**Search for a target maximum zone-centre phonon frequency without LO shift among crystals of four elements**

The question is which of 10 crystals of four elements has a maximum zone-centre phonon frequency without LO shift of 864.6 cm⁻¹, within 20.0 cm⁻¹. The maximum zone-centre phonon frequency without LO shift is calculated with PET-OMAD-S in UPET 0.3.1, one candidate at a time. The candidates are listed below together with their known mean atomic masses.

| candidate | structure | mean atomic mass (u) |
|---|---|---|
| Ti3WSi2Ge2 | Pmm2 | 66.1 |
| NbW2Si4Ge2 | C2/m | 79.8 |
| GaIn2As2N | Imm2 | 77.2 |
| Na2MoSnO6 | R-3 | 35.7 |
| Al3In3PN5 | P3m1 | 43.9 |
| Hg6Te3Se2S | P3m1 | 148.0 |
| Sr2BN2Cl | R-3m | 41.6 |
| GaIn2AsN2 | Imm2 | 67.0 |
| Sc6SnB2Sb | P4/mmm | 53.2 |
| ScZrGa2Ge2 | Amm2 | 70.1 |

For crystals of four elements, earlier calculations indicate that the maximum zone-centre phonon frequency without LO shift is mostly lower where the mean atomic mass is higher. The search made use of this. The search begins with ScZrGa2Ge2, which gives 271.4 cm⁻¹. Too low a value calls for a lower mean atomic mass, so Na2MoSnO6, with 35.7 u, follows and gives 859.2 cm⁻¹. This crystal is therefore the one that was sought, and the search ended there.